A target effective hole mass among crystals that contain aluminium

Among 15 crystals that contain aluminium, we look for an effective hole mass of 0.46 mₑ with a tolerance of 0.05 mₑ. The effective hole mass of each candidate is calculated with r2SCAN+rVV10 in the unnamed code, one at a time. Before choosing, we collect what is already known. Earlier calculations provide the band gap for each candidate:

| candidate | structure | band gap (eV) |
|---|---|---|
| YAlO3 | cubic perovskite | 3.394 |
| AlGa2N3 | Fmm2 | 1.567 |
| AlGa5N6 | R3 | 2.751 |
| AlGa2As2P | Pm | 1.678 |
| NbAlO4 | Pbcn | 3.212 |
| Zn2AlInO5 | P6_3/mmc | 2.113 |
| Sc5AlN6 | P-6m2 | 1.139 |
| SrTiAl2O6 | P4/mmm | 0.552 |
| AlGaIn2O6 | R3 | 2.883 |
| Al3GaInAs5 | R3m | 0.958 |
| YAlBN3 | P3m1 | 1.922 |
| ScAlO3 | R3c | 5.260 |
| AlGa4In3P8 | Pm | 1.590 |
| AlB3N4 | C2/m | 3.053 |
| TaNbAl2Pb4O12 | I4/mmm | 1.451 |

For crystals that contain aluminium, earlier results give a useful rule: when the band gap is larger, the effective hole mass is mostly larger too. The choice below follows this rule.

1. The first candidate is Al3GaInAs5. Its effective hole mass comes out as 0.24 mₑ.
2. Too low. Following the rule of thumb, we pick TaNbAl2Pb4O12, with a larger band gap of 1.451 eV. The result is 0.48 mₑ.

The value is within the tolerance. This crystal is therefore the one sought, and the search ends after two runs.